Target for TiRuTe (half-Heusler): mean nearest-neighbour distance of 2.5355 Å, tolerance 0.0050 Å. The setting varied is biaxial strain in the (111) plane. Calculations use PET-OMAD-S in UPET. Runs are possible only at 0, +1.5, +3 and +4.5 %.

At 0 % the result is 2.6308 Å.

Too high on the first run, which already used an extreme setting. The search can only continue on the opposite side. +1.5 % gives 2.5905 Å.

Drawing a line through the last two results gives about +3.5 %. At +3 % the result is 2.5605 Å.

A straight line through the last two runs reaches the target near +4.3 %. Nearest available setting +4.5 % gives 2.5348 Å.

This is within tolerance of the target, so the search ends.